I wanted to find which of 15 crystals of three elements has a bulk modulus of 148.7 GPa, within 5.0 GPa, calculating the bulk modulus for one candidate at a time with PET-MAD-S 1.6 in UPET. Earlier calculations provide the volume per atom for all candidates. I list them here.

| candidate | structure | volume per atom (Å³) |
|---|---|---|
| Nb2AsP | P-6m2 | 16.710 |
| SrAl2Ga2 | Imm2 | 21.421 |
| Ni2SO | P4/mmm | 10.846 |
| Tl3SbTe3 | R3m | 37.238 |
| SiPbC2 | P3m1 | 14.201 |
| Nb4AsN3 | C2 | 12.671 |
| Ge4Te3S | Pm-3m | 25.135 |
| Al3SbAs2 | Cmc2_1 | 24.995 |
| Al2HgTe4 | I-4 | 32.906 |
| In8AsN7 | Cm | 16.820 |
| YInN2 | P4/mmm | 13.742 |
| TiMoSi2 | Pmmm | 14.188 |
| Y3BiCl12 | Im-3m | 37.410 |
| CaZn2Cu3 | Cmmm | 15.554 |
| Hg2AsI | R-3m | 27.730 |

Among crystals of three elements, earlier results indicate that a larger volume per atom usually comes with a lower bulk modulus. This tells me which candidate to try.

My first calculation was for Ni2SO. It gave 166.4 GPa. Since the value exceeds the target, I took Nb4AsN3, whose volume per atom is larger at 12.671 Å³. The result was 244.7 GPa. Contrary to the rule of thumb, Nb4AsN3 lies further from the target. The volume per atom is evidently not all that counts, and I went on with further candidates. To bring the value down, I picked Ge4Te3S, with a larger volume per atom (25.135 Å³), and got 54.9 GPa. The two latest results, joined by a straight line, point to a volume per atom of roughly 18.975 Å³. I chose In8AsN7, whose volume per atom of 16.820 Å³ is closest, and got 119.9 GPa. Linear estimate: volume per atom of about 13.136 Å³. Nearest remaining candidate: YInN2, 13.742 Å³. Result: 161.3 GPa. A straight line through the last two results puts the target at a volume per atom of about 14.679 Å³. Of the remaining candidates, SiPbC2 comes nearest (14.201 Å³), and it gave 146.0 GPa. That matches the target of 148.7 GPa within the tolerance, so this is the crystal I was after.